Target: a band gap of 2.064 eV for SrSe (rock salt), within 0.009 eV, reached by adjusting the pressure. Each run is a PBE calculation in ABINIT. Runs are restricted to the settings 0, 1, 2 and 4 GPa.

First, 0 GPa is tried, giving 2.252 eV.

An extreme setting was used first and produced a result above the target. Only one side of the range is left to search. 1 GPa gave 2.204 eV.

The last two runs, joined by a straight line, point to about 3.9 GPa. At 4 GPa, the nearest available, 2.068 eV is obtained.

This is within the tolerance of the target, and the search ends.